Here is how I found the biaxial strain in the (100) plane at which ScNbH2 (Pmmm) has a mean nearest-neighbour distance of 1.9580 Å, to within 0.0020 Å. All runs were done with PBE in VASP. The settings open to us are 0, +1.2, +2.4 and +3.6 %, and no other values can be run.

The first setting was 0 %, with a result of 1.9491 Å. The value so far was too low, and since stretching a crystal usually moves its atoms apart, the next setting had to lie on the side that corrects this. I chose +2.4 %, which gave 1.9699 Å. A linear estimate from the last two runs gives roughly +1.0 %, and since +1.2 % is the nearest available setting, I ran that and obtained 1.9593 Å. Since this lies within the tolerance, the search was complete after three runs.